**Search among crystals of space group R-3m that contain oxygen for a given density**

Target: a density of 6.35 g/cm³, within 0.30 g/cm³, among 12 crystals of space group R-3m that contain oxygen. Calculations run one candidate at a time, with PBE in VASP 6.6.1. The mean atomic mass is already known for every candidate and is listed below.

| candidate | mean atomic mass (u) |
|---|---|
| NaScO2 | 25 |
| HgPtO2 | 107 |
| Zn2GaIn3O8 | 48 |
| NaYO2 | 36 |
| BaNb2Bi2O11 | 57 |
| InAu3O2 | 123 |
| Li7AgO4 | 18 |
| Li2Co3SbO8 | 31 |
| Ti2O3 | 29 |
| Zr3Hf2O10 | 53 |
| Li3Ni3CuO8 | 26 |
| Co2SO | 41 |

The choice follows earlier results for crystals of space group R-3m that contain oxygen: those with a higher mean atomic mass mostly have a higher density as well.

1. The search begins with Li3Ni3CuO8, whose density is 4.67 g/cm³.
2. To raise the result, the next crystal has a higher mean atomic mass: Co2SO, at 41 u. Its calculation gives 6.16 g/cm³.

Close enough to 6.35 g/cm³, so this crystal is the one looked for.